Setting biaxial strain in the (100) plane so that SiGe (C2/m) has the wanted mean nearest-neighbour distance

Search over biaxial strain in the (100) plane for SiGe (C2/m): the mean nearest-neighbour distance should come to 2.405 Å within 0.001 Å. Calculations: PET-OMat-S, UPET. The available settings are -1.5, -0.75, 0, +0.75 and +1.5 %, and no runs can be made at other values.

At 0 % the calculation gives 2.396 Å. So far the result is too low. Because stretching a crystal usually moves its atoms apart, the search moves to +1.5 %. The result there is 2.409 Å. Drawing a straight line through the last two results gives about +1.04 %. +0.75 % is the nearest setting and yields 2.403 Å. Neither +0.75 % nor +1.5 % gives a result within the tolerance, although the target of 2.405 Å lies between them and no setting lies between the two. The nearer result comes from +0.75 %: 2.403 Å. Interpolating linearly gives roughly +1.00 % for the setting that would hit the target.